The aim is to find the biaxial strain in the (001) plane at which the in-plane stress of Ca2Cr2O5 (Pbam) reaches -3.8 GPa, within 0.4 GPa, using PBEsol calculations in the unnamed code. The available settings are -2, -1, +1 and +2 %, and runs at settings in between are not possible.

At +1 %, the first result is 1.7 GPa. The value so far is too high. Because more stretching needs more tensile stress, the next run uses -1 %, which gives -1.6 GPa.

Following a linear estimate from the last two results, the target lies near -2.3 %, so the next run is at -2 %. It gives -3.8 GPa. Here the result falls within the tolerance around the target -3.8 GPa, and the search ends.